We are given 8 single layers and need one with an electron affinity of 5.61 eV, to within 0.10 eV. Candidates are calculated one by one using HSE03 in the unnamed plane-wave code. All geometries come from an earlier relaxation with PBEsol. The band gap of each candidate is known from earlier calculations and is listed in the table below.

| candidate | band gap (eV) |
|---|---|
| WSeS | 2.1 |
| MgZnBr4 | 4.7 |
| MoSeS | 1.9 |
| TiS2 | 0.4 |
| MgHgBr4 | 3.0 |
| HfSeS | 1.4 |
| MgMnBr4 | 4.1 |
| MgCdBr4 | 4.5 |

Here we rely on earlier results for single layers, in which a larger band gap mostly goes together with a smaller electron affinity.

Starting with WSeS, the calculation gives an electron affinity of 3.57 eV. Too low, then. Next is TiS2, whose band gap of 0.4 eV is smaller, and it yields 5.60 eV. Here we have found the crystal in question, and no further run is needed.